To find the biaxial strain in the (001) plane at which ZrHfGe2O8 (I-4) attains a density of 6.809 g/cm³, within 0.010 g/cm³, we performed a series of PBE calculations with VASP 6.6.1. Since runs are possible only at 0, +1, +2 and +3 %, the answer is restricted to these values.

Starting at +2 %, we obtain 6.894 g/cm³.

It is known that stretching a crystal usually lowers its density. As the current result was too high, this pointed to +3 % as the next setting, and the run there gave 6.814 g/cm³. The result is thus within the tolerance, and the search concluded after two runs in total.